I had 12 crystals that contain silicon and wanted one with an electronic permittivity of 3.5, give or take 0.2. Using PBEsol in the unnamed code, I calculated the electronic permittivity for one candidate after another. The table below lists the minimum direct gap for every candidate, taken from earlier calculations.

\begin{tabular}{lr}
\hline
candidate & minimum direct gap (eV) \\
\hline
SiC (zinc blende) & 4.45 \\
Si2N2O (Cmc2\_1) & 4.94 \\
SiS2 (I-42d) & 3.01 \\
SiSe2 (P3\_221) & 1.60 \\
TiSiO4 (F-43m) & 4.37 \\
Si3Ge2SnN8 (Cc) & 2.76 \\
SiO2 (P3\_221) & 6.01 \\
SiGeO4 (I4\_1md) & 3.02 \\
SiO2 (rutile) & 5.35 \\
SiC (P6\_3mc) & 3.24 \\
ZrSi3Ge2N8 (Cc) & 2.90 \\
HfSi3Ge2N8 (Cc) & 2.96 \\
\hline
\end{tabular}

In earlier results for crystals that contain silicon, a larger minimum direct gap is mostly paired with a lower electronic permittivity. I used that pattern to decide which candidate to try.

I began with SiC (zinc blende) and got 7.1.

The value is too high, so the next candidate has a larger minimum direct gap: SiO2 (P3_221), at 6.01 eV, giving 2.5.

A straight line through the last two results puts the target at a minimum direct gap of about 5.67 eV. Of the remaining candidates, SiO2 (rutile) comes nearest (5.35 eV), and it gives 3.5.

That value is what I was looking for, so the search ends with this crystal.